For Zn2SeS (P3m1), which biaxial strain in the (0001) plane gives a volume per atom of 21.5 Å³ within 0.1 Å³? Calculations with PET-OMAD-S in UPET decide. The admissible settings are -2.4, -1.2, 0, +1.2 and +2.4 %, and no others.

The first run is at 0 % and gives 20.8 Å³.

Result so far: too low. Known relation: stretching a crystal usually gives it more volume. Next setting accordingly: +1.2 %. Value: 21.1 Å³.

Estimate (straight line, last two runs): +2.8 %. Available setting closest to it: +2.4 %, with 21.5 Å³.

21.5 Å³ at +2.4 % is within the tolerance. Search finished after three runs.